**Finding the pressure that gives Ba3ZrSn2O9 (P4/mmm) a chosen mean nearest-neighbour distance**

The question here is at which pressure the mean nearest-neighbour distance of Ba3ZrSn2O9 (P4/mmm) reaches 2.2357 Å, within 0.0020 Å. I answered it with PET-OMat-S calculations in UPET. The calculations can only be done at 0, 2, 4, 6 and 8 GPa.

I started at 0 GPa. This gives 2.2688 Å.

So far the result is too high. Since pressure usually brings the atoms closer together, the next setting should be 4 GPa. The run with 4 GPa gives 2.2485 Å.

A straight line through the last two runs reaches the target at about 6.5 GPa. The nearest available setting is 6 GPa. It gives 2.2392 Å.

The result is closer to the target, but not close enough. I continued in the same direction to 8 GPa. There the result is 2.2305 Å.

Between 6 GPa and 8 GPa there is no further setting. The target of 2.2357 Å lies between their two results. Still, both are outside the tolerance. Of the two, 6 GPa comes closest with 2.2392 Å. A linear estimate gives about 6.8 GPa for the target.